This search looked for a crystal among 9 crystals of space group Cmmm that contain oxygen whose minimum direct gap came to 2.31 eV within 0.08 eV, calculating each candidate in turn with PBEsol in GPAW. The formation energy of each candidate was known from earlier calculations and is listed in the table below.

| candidate | formation energy (eV/atom) |
|---|---|
| BaSrZr2O6 | -3.365 |
| TaBiO4 | -2.105 |
| Ba3ZrTi2O9 | -3.242 |
| LuTaO4 | -3.167 |
| Ti3SiO8 | -2.960 |
| BaSr2Ti3O9 | -3.215 |
| SiSn2CO8 | -1.396 |
| SiTeO4 | -1.588 |
| HfSn2Pb3O9 | -1.808 |

In earlier results for crystals of space group Cmmm that contain oxygen, those with a higher formation energy had mostly shown a smaller minimum direct gap. The candidates were selected on this basis.

BaSrZr2O6 was calculated first and gave 3.30 eV. Since the value was above the target, the search moved to a higher formation energy with Ti3SiO8, at -2.960 eV/atom, which gave 1.56 eV. A linear estimate through the last two results suggested a formation energy near -3.135 eV/atom. The nearest remaining candidate, LuTaO4 at -3.167 eV/atom, yielded 2.68 eV. The search was stopped at this point. Judged by the results and by the rule behind the search, the crystal sought should have had a formation energy from -3.167 eV/atom to -2.960 eV/atom. None of the untried candidates lay within these bounds. The closest value recorded, 2.68 eV, belonged to LuTaO4.